Screening crystals of two elements for a target elastic constant C11

To find which of 14 crystals of two elements reaches an elastic constant C11 of 269.74 GPa within 20.00 GPa, candidates are calculated in turn with AM05 in Quantum ESPRESSO. The volume per atom of each candidate is already known from earlier calculations and is listed in the table below.

```
candidate	structure	volume per atom (Å³)
ZrN	rock salt	11.8
SrO	rock salt	16.9
LiPt	CsCl type	12.3
BP	zinc blende	11.6
Al2Pt	antifluorite	17.1
Ir2Sb	antifluorite	17.9
VC	rock salt	8.7
GaP	zinc blende	20.3
InN	rock salt	12.6
ScS	rock salt	17.0
Ir2P	antifluorite	14.0
LiAg	CsCl type	15.1
AlNi	CsCl type	11.7
ZrO2	fluorite	10.8
```

Previous work on crystals of two elements indicates that a larger volume per atom usually accompanies a lower elastic constant C11. This relation helps decide which candidate to try next. Starting with BP, we obtain 343.52 GPa. The value is above the target. The next candidate therefore has a larger volume per atom: InN, at 12.6 Å³, gives 278.82 GPa. InN meets the target of 269.74 GPa with 278.82 GPa, after two runs.